For Mg4TeSe3 (Pm-3m), we search for the biaxial strain in the (111) plane that brings the in-plane stress to 1.27 GPa, allowing a deviation of 0.20 GPa. All runs use PET-OMat-S in UPET 0.3.1. Only the following settings are available for runs: -2, -1, +1 and +2 %.

The run at -1 % comes first and gives -1.21 GPa.

Here more stretching needs more tensile stress. With the value so far too low, that places the next run at +1 %, and the result there is 1.15 GPa. We have reached the target of 1.27 GPa within the tolerance, which ends the search.